Goal: among 12 crystals that contain germanium, find one whose maximum zone-centre phonon frequency without LO shift is 251.5 cm⁻¹ within 20.0 cm⁻¹. Calculations use PBE in GPAW, one crystal at a time. Earlier calculations provide the following values of mean nearest-neighbour distance for the candidates.

| candidate | structure | mean nearest-neighbour distance (Å) |
|---|---|---|
| SiGe | zinc blende | 2.4305 |
| Si7Ge | Cmm2 | 2.3721 |
| AuGe2SbTe5 | P3m1 | 2.9445 |
| Si3Ge2Sn | Imm2 | 2.4621 |
| ZrGeO4 | Cmmm | 1.9639 |
| Si2Ge | I-4m2 | 2.4025 |
| Si5Ge | Pmma | 2.3774 |
| Si2GeC | P-4m2 | 2.0861 |
| Hf3Ge2 | P4/mbm | 2.7198 |
| HfSiGe2 | Pm | 2.5349 |
| Cu2GeO2 | C2/c | 1.9130 |
| Ge2SeS | R-3m | 2.7518 |

We use a trend from earlier results for crystals that contain germanium: where the mean nearest-neighbour distance is larger, the maximum zone-centre phonon frequency without LO shift is mostly lower.

First candidate: Si2Ge, with 468.5 cm⁻¹.

Too high. Next is Ge2SeS, whose mean nearest-neighbour distance is larger, at 2.7518 Å. The result is 192.1 cm⁻¹.

A line through the last two points suggests a mean nearest-neighbour distance of roughly 2.6767 Å. Among those left, Hf3Ge2 is closest at 2.7198 Å and gives 238.6 cm⁻¹.

That matches 251.5 cm⁻¹. The search ends after three runs.